Here the search runs over 11 crystals of two elements, seeking a transverse speed of sound of 4.2 km/s within 0.1 km/s. We compute one candidate at a time, with PET-OMat-S in UPET.

The volume per atom of each candidate is known from earlier calculations and is listed below.

| candidate | volume per atom (Å³) |
|---|---|
| SiO2 (P4_2/mnm) | 8.0 |
| TaAg5 (C2/m) | 17.7 |
| Co2Ni (Cm) | 10.8 |
| Zn4Ni (Im-3m) | 17.0 |
| Co4B3 (C2/c) | 8.3 |
| NbMo (P4/nmm) | 16.9 |
| WN2 (P-6m2) | 9.7 |
| WN (WC type) | 10.4 |
| MoTe2 (Pa-3) | 25.5 |
| MnAl (P4/mmm) | 13.3 |
| Co3Pd (R-3m) | 12.2 |

In earlier results for crystals of two elements, candidates with a larger volume per atom have mostly had a lower transverse speed of sound, which points the search in a useful direction.

We calculate NbMo first and obtain 2.6 km/s.

The result lies below the target. We therefore move to Co2Ni, with a smaller volume per atom of 10.8 Å³, and obtain 3.3 km/s.

Since this falls short, we choose a candidate with a smaller volume per atom, namely SiO2 (8.0 Å³). Its result is 6.8 km/s.

A straight line through the last two results puts the target at a volume per atom of about 10.1 Å³. Of the candidates left, WN comes nearest (10.4 Å³), and it gives 2.9 km/s.

Fitting a straight line to the last two results gives a volume per atom of about 9.6 Å³ for the target. The best match left is WN2, with 9.7 Å³, and it gives 4.2 km/s.

So this crystal is the answer, matching 4.2 km/s closely enough.